For TlBiS2 (R-3m), we are looking for the pressure that gives a lattice parameter c of 21.32 Å within 0.05 Å. Each run is a PBEsol calculation in VASP 6.6.1. Runs are only possible at 0, 2, 4 and 6 GPa.

Starting from 0 GPa, we get 21.71 Å. So far the result is too high. Since pressure usually shortens the lattice parameters, we moved to 2 GPa next, and that gave 21.34 Å. This is close enough to the target of 21.32 Å, and we stop after two runs.